### Finding the biaxial strain in the (010) plane that gave WMo3 (C2/m) a set volume per atom

Aim of this series: the biaxial strain in the (010) plane giving WMo3 (C2/m) a volume per atom of 15.19 Å³ within 0.01 Å³, found from runs with PBEsol in VASP 6.6.1. Only the settings -1.5, -1, -0.5 and 0 % were available for runs.

Started at 0 %. Result: 15.44 Å³.

The value so far was too high. Since stretching a crystal usually gives it more volume, the next run used −0.5 %, on the side this pointed to, and gave 15.36 Å³.

Fitting a straight line to the last two runs gave about −1.56 %. The closest setting on hand, −1.5 %, was run next and gave 15.19 Å³.

This result was close enough to the target of 15.19 Å³, within the tolerance, and the search was finished.